## Tuning the minimum optical phonon frequency of Li2GaAu (F-43m) by pressure

The aim is to find the pressure at which the minimum optical phonon frequency of Li2GaAu (F-43m) reaches 167 cm⁻¹, within 4 cm⁻¹. This is determined from PET-OMAD-S calculations in UPET. Only the following settings can be computed: 0, 5, 10 and 15 GPa.

The first run, at 15 GPa, gives 192 cm⁻¹. The first run used the setting at one end of the range. Its value was too high. Only settings on one side are left, so 5 GPa is next. It gives 156 cm⁻¹. From a straight line through the two latest points, the target lies at about 8.1 GPa. At 10 GPa, the nearest setting, the result is 176 cm⁻¹. Between 5 GPa and 10 GPa no further setting is available, and the target of 167 cm⁻¹ falls between their results. Neither is close enough. 10 GPa comes nearest with 176 cm⁻¹. A linear estimate puts the target at roughly 7.8 GPa.